I want to find which of 12 films that contain germanium has an ionisation energy of 5.010 eV, within 0.040 eV. I calculate the ionisation energy one candidate at a time with HSE06 in VASP. Before these calculations I relaxed the structures with PBE. From earlier calculations I already have the band gap for every candidate, listed below.

```
candidate          crystal structure                     film  band gap (eV)
Ge3TeSeS(010)                     Cm                    6.0 Å          1.312
SiGeSn(010)                       Cm          4.2 Å, H-capped          2.550
Mg2GeSe3(11-20)                P-3m1                    7.9 Å          1.910
Si3Ge2Sn(100)                   Imm2          4.1 Å, H-capped          2.302
Si2GeSn(11-20)                  P3m1          6.2 Å, H-capped          2.674
SiGe2C3(010)                      Cm                    6.4 Å          0.673
SiGe5(11-20)                    P3m1          6.1 Å, H-capped          1.973
GeSnO4(110)                   I4_1md                    9.4 Å          3.167
MgGeN2(11-20)                   P3m1                    4.9 Å          1.925
Si4GeSn(010)                    Imm2          4.0 Å, H-capped          2.312
GeTe(11-20)                        –  13 Å, Ge at the surface          1.041
Ge2SnTe2Se(11-20)               P3m1                    8.5 Å          1.117
```

For films that contain germanium, earlier results suggest that the ionisation energy is mostly higher when the band gap is larger. I pick the next candidate with this in mind.

Starting with SiGeSn(010), I obtain an ionisation energy of 5.420 eV. The result is too high. Next is Si3Ge2Sn(100), whose band gap is smaller at 2.302 eV, and it gives 5.286 eV. Drawing a straight line through the two most recent results, the target corresponds to a band gap of roughly 1.791 eV. Of the candidates left, Mg2GeSe3(11-20) (1.910 eV) is nearest, and its result is 5.325 eV. The rule of thumb fails for Mg2GeSe3(11-20): the result moved away from the target. Clearly the band gap is not all that matters. I keep searching. To bring the value down I go to a smaller band gap: Ge3TeSeS(010) at 1.312 eV gives 5.405 eV. Ge3TeSeS(010) did not behave as the rule of thumb predicts and moved the value away from the target. I conclude that the band gap is not everything and continue. To bring the value down I go to a smaller band gap: GeTe(11-20) at 1.041 eV gives 5.074 eV. To bring the value down I go to a smaller band gap: SiGe2C3(010) at 0.673 eV gives 5.012 eV. So this is the one, found after six runs.